A crystal with the wanted formation energy among crystals of space group I4/mmm

Among 13 crystals of space group I4/mmm, I'm looking for one whose formation energy comes to -3.02 eV/atom, within 0.10 eV/atom. Method: PBEsol in Quantum ESPRESSO, one candidate per run.

The candidates, with their mean atomic mass, which is known already:

| candidate | mean atomic mass (u) |
|---|---|
| K2PdH4 | 26.95 |
| Au3Pd5 | 140.38 |
| Ag5Br4F | 87.80 |
| KFe2P2 | 42.55 |
| Na2MgF4 | 20.90 |
| Pt5Ir4 | 193.81 |
| Hf2TaC3 | 95.66 |
| HfTa3O8 | 70.78 |
| Sn2Pb3O7 | 80.92 |
| NaCuO | 34.18 |
| Ca2FeCl2O2 | 34.13 |
| KFe2As2 | 60.13 |
| Al2Ru | 51.68 |

Earlier results for crystals of space group I4/mmm show that those with a higher mean atomic mass mostly have a higher formation energy as well. That guides which candidate to try.

1. The first run is for Hf2TaC3: -0.93 eV/atom.
2. Too high. Going to a lower mean atomic mass, I picked Na2MgF4 (20.90 u), which gives -3.04 eV/atom.

This crystal fits the target of -3.02 eV/atom. The search ends here.